To find the strain along [001] under uniaxial stress that gives GaAs (zinc blende) a volume per atom of 23.560 Å³ (within 0.009 Å³), I ran a series of MACE-MPA-0 calculations in MACE. Of all the settings one might want, only -3, -2, -1 and 0 % can actually be computed.

The first run, at -3 %, gives 23.444 Å³. The value so far is too low. Since stretching a crystal usually gives it more volume, the next setting to try is -1 %, which gives 23.562 Å³. That counts as a match for the target, and the search is finished after two runs.